## Search over pressure for a set phonon-limited resistivity at 300 K of WSi2 (I4/mmm)

The question is which pressure brings the phonon-limited resistivity at 300 K of WSi2 (I4/mmm) to 9.78 μΩ cm, within 0.05 μΩ cm. Calculations with PBEsol in the unnamed plane-wave code answer it. The available settings are 0, 2, 4 and 6 GPa. No others can be run.

First setting: 6 GPa. Result: 9.47 μΩ cm. The first setting lay at the edge of the range. The resulting value was too low. The search could only continue in one direction. It continued with 4 GPa. The value there is 9.79 μΩ cm.

This is close enough to 9.78 μΩ cm. The search is complete. By interpolation, the setting for exactly 9.78 μΩ cm is about 4.06 GPa.